Selecting from crystals of three elements by density

The workflow calculates the density of 9 crystals of three elements, one at a time. It stops when a result lies within 0.1 g/cm³ of 6.3 g/cm³. The calculations use SevenNet-l3i5+D3(BJ) in SevenNet 0.13.0. Each candidate's mean atomic mass is available before the search starts. The values are as follows.

```
candidate         mean atomic mass (u)
CrGeTe3 (R-3)                    101.5
ZrSiO4 (P2)                       30.6
Rb2PdBr6 (Fm-3m)                  84.1
Mg4ZnO5 (R-3m)                    24.3
Ca4As2O (I4/mmm)                  46.6
W4SeS7 (P3m1)                     86.6
GaAlN2 (Pmn2_1)                   31.2
LiAlSe2 (Pna2_1)                  48.0
HfTi3O8 (C2/m)                    37.5
```

Earlier results for crystals of three elements show that those with a higher mean atomic mass mostly have a higher density. This guides the choice of candidates.

1. The first candidate is Rb2PdBr6. Its density comes out as 4.5 g/cm³.
2. The result lies below the target. The search moves to a higher mean atomic mass. The next candidate is CrGeTe3, with 101.5 u. It yields 6.2 g/cm³.

This crystal meets the tolerance. The search among candidates is complete.